# Search over pressure for a wanted change in volume per atom of Rh3Mo2 (P-3m1)

For Rh3Mo2 (P-3m1), the pressure was sought at which the change in volume per atom equals -1.84 %, within 0.20 %. The answer was obtained from PBEsol calculations in VASP. Only 5, 10, 15 and 20 GPa are available as settings for these runs.

The first run, at 15 GPa, gave -4.74 %. Too low a value was obtained, and one run does not show which way to go. A second run at 5 GPa gave -1.73 %. The target of -1.84 % is met within the tolerance, so no further runs were needed. Exactly -1.84 % would be obtained at about 5.37 GPa, as estimated by interpolation between the runs.